We determine, with PBEsol in VASP 6.6.1, the biaxial strain in the (100) plane at which BaFe2P2 (I4/mmm) attains a density of 6.127 g/cm³ to within 0.010 g/cm³. The accessible settings are restricted to -3, -2, -1 and 0 %.

A first calculation at 0 % yields 5.955 g/cm³. With the value too low, the next step follows from physics: stretching a crystal usually lowers its density. Hence -1 %, giving 6.036 g/cm³. The last two results, joined by a straight line, meet the target near -2.1 %. At -2 %, the closest available setting, the value is 6.121 g/cm³. With this result within tolerance, the search for 6.127 g/cm³ ends.